We search 14 films that contain aluminium for an electron affinity of 5.4 eV, within 0.1 eV. Each candidate is calculated in turn with LDA in Quantum ESPRESSO.

The band gap of each candidate is known from earlier calculations. The values are listed below.

```
candidate           crystal structure    film  band gap (eV)
Al5AsP4(11-20)                    R3m   7.8 Å            1.2
AlInSbAs(11-20)                  P3m1   6.4 Å            0.4
Al2Ga3As2P3(11-20)                R3m   7.8 Å            1.0
ScZnAlO4(11-20)                   R3m   4.8 Å            2.9
InAlN2(11-20)                    P3m1   8.2 Å            1.0
YSc2AlN4(11-20)                   R3m   7.9 Å            0.6
Sc2AlN3(001)                     Cmcm   8.7 Å            0.6
YAlO3(11-20)                     P3m1   8.3 Å            2.3
Al2CO(11-20)                    P-6m2   5.1 Å            1.8
Al3GaAsP3(11-20)                  R3m   5.8 Å            0.3
GaAlP2(11-20)                    P3m1   9.6 Å            1.6
Al3In2As3P2(11-20)                R3m   6.1 Å            0.3
AlInS3(10-10)                P6_3/mmc  10.2 Å            0.9
ScAlCu2O4(11-20)                P-3m1   6.0 Å            1.8
```

The choice follows a trend seen in earlier results for films that contain aluminium. Those with a larger band gap mostly have a smaller electron affinity.

1. First comes Al2CO(11-20). Its result is 3.3 eV.
2. This lies below the target. We therefore try Al3GaAsP3(11-20), whose band gap is smaller, at 0.3 eV. Its result is 5.4 eV.

With 5.4 eV, Al3GaAsP3(11-20) meets the target. The search ends after two runs.